There are 9 crystals of space group P3m1 to choose from. We look for one with a band gap of 0.749 eV, within 0.100 eV. The band gap is calculated with G0W0@PBE in ABINIT, one candidate at a time. The structures used here come from an earlier relaxation with PBE. The following table gives the known mean atomic mass of every candidate.

```
candidate  mean atomic mass (u)
Al2GaAs2P                  50.8
GaAlN2                     31.2
GaAlP2                     39.7
Al2InP3                    43.6
GaAlAs2                    61.6
ZnSiN2                     30.4
AlBN2                      16.5
Al2SbP                     51.7
Cd2TeSe                   107.8
```

We know something about crystals of space group P3m1 from earlier results. When their mean atomic mass rises, their band gap mostly falls. So a candidate with a higher mean atomic mass likely has a smaller band gap. The first candidate is Al2GaAs2P. Its band gap comes out as 1.792 eV. The last result is too high. We therefore try Al2SbP, whose mean atomic mass of 51.7 u is higher. This gives 0.797 eV. The tolerance is met. We have found the crystal we were looking for.